### Picking out one of the crystals that contain boron by its minimum direct gap

Here we search 12 crystals that contain boron for one whose minimum direct gap comes to 1.4 eV within 0.2 eV. Calculations with SCAN in VASP 6.6.1 are run for one candidate at a time. Keep in mind that a different method, PBE, was used to relax the crystal structures before these calculations were done.

Here are the candidates with their mean atomic mass, which is known in advance.

| candidate | structure | mean atomic mass (u) |
|---|---|---|
| Al2InBN4 | Pmm2 | 29.45 |
| Ga2In3BN6 | P3m1 | 48.23 |
| SrSnB2O6 | R-3 | 32.39 |
| Ga3BP4 | R3m | 42.98 |
| AlBP2 | R3m | 24.93 |
| BaSrLi8B4O12 | Cmmm | 19.83 |
| AlB2N3 | I-4m2 | 15.10 |
| Al2GaBP4 | Cm | 32.30 |
| Al3BN4 | Cm | 18.47 |
| LiBS2 | R3m | 20.47 |
| Al2BAs3 | P3m1 | 48.26 |
| AgBS2 | R3m | 45.70 |

Our choice was guided by earlier results for crystals that contain boron, which show that those with a higher mean atomic mass mostly have a smaller minimum direct gap.

1. The calculation for Al2GaBP4, the first candidate, gives 1.1 eV.
2. The result is below the target. Following the rule of thumb, we turn to a lower mean atomic mass and try Al2InBN4 (29.45 u), which gives 1.1 eV.
3. That is too low. The next candidate should have a lower mean atomic mass, so we choose LiBS2, with 20.47 u, and obtain 1.5 eV.

This is the crystal we were looking for, so the search ends here after three runs.